## The minimum direct gap of SiGe (zinc blende) as a function of pressure: search for the target value

Sought is the pressure at which SiGe (zinc blende) has a minimum direct gap of 2.196 eV, within 0.030 eV. Calculations with LDA in FLEUR MaX-R8.1 are used. Results can be obtained at 0, 2, 4 and 6 GPa and at no intermediate or additional settings.

Starting at 0 GPa, the result is 1.733 eV. A result below the target was obtained at the very first setting, which lay at one end of the range. Only one direction was therefore left open, and 2 GPa was run next, giving 1.967 eV. From a straight line through the last two results, the target is expected at about 4.0 GPa. The run at 4 GPa, the nearest possible, gives 2.186 eV. Since the target is reached within the tolerance, the search is complete.